# The minimum optical phonon frequency of TiZnO3 (R-3) as a function of biaxial strain in the (0001) plane, and where it hits the target

At which biaxial strain in the (0001) plane does the minimum optical phonon frequency of TiZnO3 (R-3) reach 132.2 cm⁻¹, within 0.7 cm⁻¹? We answer this with r2SCAN+D3(BJ)-ATM calculations in the unnamed plane-wave code. The settings available for the runs are -1.2, 0, +1.2 and +2.4 %, and no others.

The search opens with a run at −1.2 %, which gives 145.0 cm⁻¹.

The value from the first run, made at the extreme setting, is too high. With only one direction left, we take 0 % next. The result is 140.9 cm⁻¹.

A straight line through the last two runs reaches the target at about +2.5 %. The nearest available setting is +2.4 %, which gives 131.8 cm⁻¹.

This meets the target of 132.2 cm⁻¹ within the tolerance. The search is complete.